## A search for a given effective hole mass among crystals that contain zirconium

In this exercise, the effective hole mass of 13 crystals that contain zirconium is calculated one at a time with PBE in Quantum ESPRESSO until one comes within 0.10 mₑ of 1.64 mₑ.

Earlier calculations give the minimum direct gap of each candidate, listed in the table below.

\begin{tabular}{lrr}
\hline
candidate & structure & minimum direct gap (eV) \\
\hline
ZrHf2SiSe8 & Cm & 0.693 \\
Zr2HfSiO8 & I-4m2 & 4.395 \\
ZrHfGe2O8 & C2/m & 1.416 \\
NaLaZr2O6 & I-42m & 3.750 \\
Zr2NiPtGe2 & P-4m2 & 0.709 \\
Ca3Zr2O7 & I4/mmm & 3.444 \\
Zr3TiO8 & I-42m & 3.486 \\
ZrO2 & Pbcn & 4.252 \\
Zr3HfO8 & Immm & 3.639 \\
ZrSi4GeN8 & Pm & 2.613 \\
ZrHfO4 & P-42\_1m & 3.772 \\
Li2ZrMoO6 & R3 & 2.743 \\
Zr2TiSiO8 & I-4m2 & 3.535 \\
\hline
\end{tabular}

To pick the next candidate, we use a trend seen in earlier results for crystals that contain zirconium: a larger minimum direct gap mostly comes with a larger effective hole mass.

1. The first candidate is Zr3HfO8, with an effective hole mass of 2.05 mₑ.
2. That is too high, so the next candidate should have a smaller minimum direct gap: Ca3Zr2O7, with 3.444 eV. It gives 1.39 mₑ.
3. With the value below the target, Zr2TiSiO8 is chosen for its larger minimum direct gap of 3.535 eV. It yields 4.29 mₑ.
4. Too high. A smaller minimum direct gap is needed, so Zr3TiO8 (3.486 eV) is next, giving 1.70 mₑ.

The search among the candidates therefore ends with this crystal, whose result lies within the tolerance.